Finding a crystal with a specified minimum direct gap among crystals that contain boron

The search is for a crystal among 13 crystals that contain boron whose minimum direct gap is 3.040 eV within 0.100 eV. Calculations with PBE in Quantum ESPRESSO are done for one candidate at a time. For each candidate, mean nearest-neighbour distance is already known from earlier calculations and is listed here:

| candidate | structure | mean nearest-neighbour distance (Å) |
|---|---|---|
| LaY3B4O12 | R32 | 1.569 |
| ScAl3B2N6 | P3m1 | 1.752 |
| LiBC | P6_3/mmc | 1.846 |
| B6P | R-3m | 1.766 |
| AlBN2 | P-4m2 | 1.702 |
| B4C3 | R-3m | 1.616 |
| AlB5N6 | R3 | 1.597 |
| AuBS2 | I-42d | 2.101 |
| InBN2 | Cm | 1.743 |
| AlB2N3 | I-4m2 | 1.654 |
| ScGa2B3N6 | P3m1 | 1.704 |
| B4SbAsP2 | R3m | 2.016 |
| AlGaBP3 | C222_1 | 2.134 |

Among crystals that contain boron, minimum direct gap mostly falls as mean nearest-neighbour distance rises according to earlier results. This trend was used to pick the next candidate.

The search begins with AlGaBP3. Its minimum direct gap comes out as 1.397 eV.

To bring the result up, LiBC was tried, having a smaller mean nearest-neighbour distance of 1.846 Å. It gives 1.371 eV.

Against expectation from mean nearest-neighbour distance, the result for LiBC is further off. Thus mean nearest-neighbour distance is not all that counts, and the search proceeds. As the result is below the target, AlB5N6 was chosen next for its smaller mean nearest-neighbour distance (1.597 Å). This gives 5.653 eV.

From a straight line through the two most recent results, a mean nearest-neighbour distance of about 1.749 Å is expected to meet the target. ScAl3B2N6, with 1.752 Å, is nearest among those left and yields 3.102 eV.

This crystal meets the tolerance and is the one that was looked for.